### Strain along [001] under uniaxial stress as a control on the uniaxial stress of NiPtGe2 (Pmc2_1)

At which strain along [001] under uniaxial stress would the uniaxial stress of NiPtGe2 (Pmc2_1) come to 1.2 GPa, within 0.2 GPa? We answered this with PBE runs in VASP 6.6.1. Only the settings -2, -1, +1 and +2 % were accessible to the calculations.

We started at −1 %, which gave −1.4 GPa. The value was too low. Since more stretching needs more tensile stress, the next run used +2 %, which gave 2.1 GPa. A linear estimate from the last two runs put the target near +1.2 %, so we ran at +1 %, the closest setting available. It gave 1.2 GPa. This met the target of 1.2 GPa within the tolerance after three runs in total.